**Following the work function of Ta2PdS6 (single layer) as the biaxial strain in its plane changes, up to the target value**

Using PBE in GPAW 26.7.0, we look for the biaxial strain in its plane that brings the work function of Ta2PdS6 (single layer) to 5.55 eV, within 0.01 eV. All crystal structures had been relaxed with LDA before these calculations were run. What we have to work with is a fixed set of settings, namely 0, +0.8, +1.6 and +3.2 %.

We start at +3.2 %, which gives 5.57 eV. The first run lay at the limit of the available settings, and its value is too high. Of the settings left, +1.6 % is taken next. The result is 5.51 eV. Neither neighbouring setting does the job. The result for +1.6 % and the one for +3.2 % bracket the target of 5.55 eV, but both are outside the tolerance, so the search stops without a match. The nearer one is +3.2 %, at 5.57 eV, and interpolating linearly between them puts the target at about +2.67 %.